The task is to find which of 10 crystals of space group I-4m2 has a minimum direct gap of 2.0 eV, within 0.1 eV. The minimum direct gap is computed with r2SCAN in VASP, one candidate at a time. Structural relaxation was done separately, with PBE, ahead of the calculations reported here.

The table below gives the known mean atomic mass of each candidate.

```
candidate,mean atomic mass (u)
ZrGeO4,38.0
HfGe2SnO8,47.5
Ti3NiPt2Ge3,90.0
Zn2CdS3,56.6
ZrHfTi2O8,41.1
ZrHfSiGeO8,41.5
Mg5Se3S2,42.3
Li2TiPbO4,41.6
LuTaO4,70.0
Zn5Se3S2,62.8
```

Among crystals of space group I-4m2, a higher mean atomic mass has mostly gone with a smaller minimum direct gap in earlier results, and this guides which candidate to try next.

First up is HfGe2SnO8, with a calculated minimum direct gap of 2.7 eV.

That is above the target, so the next candidate should have a higher mean atomic mass: Zn5Se3S2, whose mean atomic mass is 62.8 u. It gives 1.9 eV.

That meets the requirement, and this crystal is the one the search was after. The search took two runs.